For W (bcc), the biaxial strain in the (110) plane was sought at which the density equalled 18.63 g/cm³ to within 0.03 g/cm³. All runs used PBE in VASP. Runs were restricted to -0.75, 0, +0.75 and +1.5 %.

The search started at -0.75 %, which gave 19.05 g/cm³.
It was known that stretching a crystal usually lowers its density. As the current value was too high, the search moved to +0.75 %, which gave 18.73 g/cm³.
By linear estimate from the two latest runs, the target lay near +1.22 %. The next run used +1.5 % and gave 18.57 g/cm³.
Between the neighbouring settings +0.75 % and +1.5 % the result crossed 18.63 g/cm³, but no available setting came within the tolerance. The best result was 18.57 g/cm³, from +1.5 %. A linear estimate placed the crossing near +1.22 %.

A complete log of the runs, in order of execution, follows.

| strain (%) | density (g/cm³) |
|---|---|
| -0.75 | 19.05 |
| 0.75 | 18.73 |
| 1.5 | 18.57 |